Using PBEsol in VASP 6.6.1, the biaxial strain in the (0001) plane is varied until the volume per atom of Sc2Al3In2N7 (R3m) lies within 0.02 Å³ of 10.04 Å³. Only the settings -3, -2, -1 and 0 % were available for the runs.

With the setting at 0 %, the first result is 10.36 Å³. The value so far is too high. Since stretching a crystal usually gives it more volume, the next setting is -1 %, which gives 10.19 Å³.

According to a straight line through the two latest runs, the target should be met near -1.9 %. The nearest setting, -2 %, gives 10.03 Å³. With 10.03 Å³ at -2 %, the target is met after three runs.

All runs described above are listed below in the order in which they were made.

| strain (%) | volume per atom (Å³) |
|---|---|
| 0 | 10.36 |
| -1 | 10.19 |
| -2 | 10.03 |